Target: a mean nearest-neighbour distance of 2.6728 Å for CdSe (wurtzite), within 0.0020 Å. The setting varied is biaxial strain in the (0001) plane, and each run is carried out with PW91 in SIESTA 5.4.2. No intermediate settings are available, as runs are limited to -1.6, -0.8, 0, +0.8 and +1.6 %.

At 0 %, the initial run yields 2.6671 Å.

At this point the result is too low. It is known that stretching a crystal usually moves its atoms apart, so the search moves to +1.6 %, obtaining 2.6809 Å.

A linear estimate from the last two results puts the target at roughly +0.66 %, so the next run is at +0.8 %. It gives 2.6763 Å.

The search ends without a match. Settings 0 % and +0.8 % are adjacent and bracket 2.6728 Å, yet both results fall outside the tolerance. Of the two, +0.8 % comes closest with 2.6763 Å, and linear interpolation places the target at roughly +0.50 %.